Among 9 crystals of space group Imm2, which one comes to a shear modulus of 61 GPa, within 6 GPa? To find out, PET-OMat-S calculations are run in UPET 0.3.1, one crystal at a time.

From previous calculations, the volumes per atom of the candidates are:

| candidate | volume per atom (Å³) |
|---|---|
| TaNbMoC3 | 11.1 |
| Si5Ge10Sn | 23.4 |
| AlIn2As2P | 26.3 |
| Mg7SeS6 | 23.6 |
| AlGa2AsN2 | 14.7 |
| ZnCdHgTe3 | 34.1 |
| In3As2P | 28.5 |
| Ta2SeC | 14.7 |
| TaVN2 | 9.9 |

To choose among the candidates, we use what earlier results show for crystals of space group Imm2: a larger volume per atom mostly comes with a lower shear modulus. Candidate 1 is Si5Ge10Sn. The calculation gives 45 GPa. Since the value lies below the target, we take AlGa2AsN2, whose volume per atom is smaller at 14.7 Å³. Its result is 65 GPa. This crystal is the one that was looked for, so the search stops here.